## Which biaxial strain in the (010) plane gives Si2GeO6 (C2) the minimum optical phonon frequency we want?

We want to know at which biaxial strain in the (010) plane the minimum optical phonon frequency of Si2GeO6 (C2) comes to 148 cm⁻¹, allowing 1 cm⁻¹ either way. Rigid-ion Morse calculations in LAMMPS 22 Jul 2025 will tell us. The available runs cover -1.6, -0.8, 0, +0.8 and +1.6 %, and no other settings.

Our first run is at 0 %. The result is 138 cm⁻¹. That is too low. One run does not show which way to go, so the second run is at -0.8 %. It gives 144 cm⁻¹. A straight line through the last two runs reaches the target at about -1.33 %. The nearest available setting is -1.6 %, which gives 149 cm⁻¹. This lies within the tolerance of the target, so no further runs are needed.